Out of 9 films with (010) faces, one with an electron affinity of 2.04 eV is sought, within 0.09 eV. Each candidate is calculated in turn with PBEsol in GPAW.

Earlier calculations give the band gap for each candidate, as listed below.

| candidate | crystal structure | film | band gap (eV) |
|---|---|---|---|
| Sr3P4(010) | Fdd2 | 4.3 Å | 1.4 |
| NaSc2AgO4(010) | C2/m | 6.4 Å | 2.8 |
| AgBiO2(010) | C2/m | 5.3 Å | 1.3 |
| Al2GaP3(010) | Imm2 | 5.8 Å | 0.5 |
| In4AsP3(010) | Cm | 10.5 Å | 1.2 |
| Sn2Pb3S5(010) | C2/m | 11.7 Å | 0.9 |
| GaIn2Sb3(010) | Imm2 | 13.5 Å | 0.3 |
| CaZnF4(010) | Cmmm | 14.1 Å | 4.3 |
| Na2SO4(010) | Fddd | 7.3 Å | 4.3 |

Previous results for films with (010) faces suggest a link: a larger band gap mostly comes with a smaller electron affinity. The choice of candidates follows this.

1. The first calculation, for Sn2Pb3S5(010), gives 3.32 eV.
2. The result is above the target. A crystal with a larger band gap is next, NaSc2AgO4(010) at 2.8 eV, and it gives 2.03 eV.

This crystal meets the target, which ends the search after two runs.